There are 12 candidates, all crystals that contain mercury. The goal is a maximum zone-centre phonon frequency without LO shift of 139.07 cm⁻¹, with a tolerance of 20.00 cm⁻¹. Calculations use r2SCAN in VASP, one crystal at a time. Each candidate has a mean nearest-neighbour distance from earlier calculations. These are listed below.

```
candidate              mean nearest-neighbour distance (Å)
MnHgSi (half-Heusler)                                 2.70
KHgSb (P6_3mc)                                        3.05
HgPbO2 (R-3m)                                         2.13
Cu2HgSiS4 (I-42m)                                     2.24
CdHgTeSe (P3m1)                                       2.72
CsHgSb (P6_3/mmc)                                     3.25
Ag3Hg (Cu3Au type)                                    2.96
Cu2HgSiTe4 (I-42m)                                    2.60
Cd3HgSe2S2 (P3m1)                                     2.59
Hg4TeSe2S (P-42m)                                     2.65
HgN2 (C2/m)                                           1.86
MgHg2Te2S (P3m1)                                      2.65
```

Among crystals that contain mercury, a larger mean nearest-neighbour distance mostly goes with a lower maximum zone-centre phonon frequency without LO shift. Earlier results show this. The choice of candidate follows it.

The opening candidate, Cu2HgSiTe4, yields 350.63 cm⁻¹.

The value lies above the target. A candidate with a larger mean nearest-neighbour distance is needed. CdHgTeSe, at 2.72 Å, gives 172.31 cm⁻¹.

The result exceeds the target. So the search moves to a larger mean nearest-neighbour distance, picking Ag3Hg (2.96 Å). The result is 140.49 cm⁻¹.

This is the crystal sought. The search ends after three runs.